The question addressed is which of 11 crystals that contain strontium has a maximum zone-centre phonon frequency without LO shift of 171.50 cm⁻¹, within 30.00 cm⁻¹. The maximum zone-centre phonon frequency without LO shift is calculated one candidate at a time with WC in SIESTA 5.4.2.

Earlier calculations provide the bulk modulus of every candidate, as shown below.

```
candidate	structure	bulk modulus (GPa)
SrGaCuP2	I-4m2	72.31
Sr2AsBr	R-3m	32.53
BaSrPb2O6	Fm-3m	111.23
Sr2ZrPbO6	P4/mmm	141.22
BaSrHf2O6	Fm-3m	175.84
SrCaPI	P4/mmm	40.61
SrCaPBr	P4/mmm	42.77
SrCaAsBr	P4/mmm	41.82
Sr3ZrTi2O9	P-3m1	177.74
SrSi2	CdI2 type	57.68
SrCaPCl	P4/mmm	44.20
```

In choosing candidates, use is made of earlier results for crystals that contain strontium, in which a higher maximum zone-centre phonon frequency without LO shift was mostly found where the bulk modulus was higher.

A first calculation was made for Sr3ZrTi2O9, giving 851.35 cm⁻¹. That is too high, so the next candidate should have a lower bulk modulus: SrCaPCl, with a bulk modulus of 44.20 GPa. It gives 252.77 cm⁻¹. Since the result was too high, Sr2AsBr was chosen next for its lower bulk modulus of 32.53 GPa. A value of 159.64 cm⁻¹ was obtained. With this result, the crystal sought is identified, and the search is stopped.